One by one, 9 crystals that contain lanthanum can be calculated with PBE0@PBE in GPAW. The question is which of them has a band gap of 5.656 eV, within 0.100 eV. These calculations start from structures that had already been relaxed with PBEsol.

For each candidate, the table below gives its mean atomic mass, which is known beforehand.

```
candidate         structure  mean atomic mass (u)
La2WO6                 Ccce                 61.96
LaIn2SbO6             P-3m1                 58.63
LaYAl2O6                R32                 37.78
LaMg2Te3F             P-6m2                 84.19
LaLuAl2O6             Fm-3m                 46.38
LaAlO3     cubic perovskite                 42.78
LaYO3                  P3m1                 55.16
NaLaZr2O6              Imm2                 44.03
LaAlO3               I4/mcm                 42.78
```

A pattern from earlier results for crystals that contain lanthanum helps here: those whose mean atomic mass is higher mostly have a band gap that is smaller.

The first candidate is LaAlO3 (I4/mcm), with a band gap of 5.968 eV.

The value is above the target, so the next choice is LaLuAl2O6, with a higher mean atomic mass of 46.38 u, and it gives 5.710 eV.

This is the crystal the search was looking for, found after two runs.